For Si3GeC (R3m), the aim is a density of 3.169 g/cm³, within 0.009 g/cm³, and the biaxial strain in the (0001) plane needed for it is sought through calculations with rev-vdW-DF2 in CP2K. Runs could be performed at 0, +1.2, +2.4 and +3.6 % and at no other settings.

To begin with, a run at 0 % gives 3.295 g/cm³. The value so far was too high. Since stretching a crystal usually lowers its density, the next run moved to +2.4 %, which gave 3.168 g/cm³. Since this is within the tolerance of the target value, the search was complete after two runs.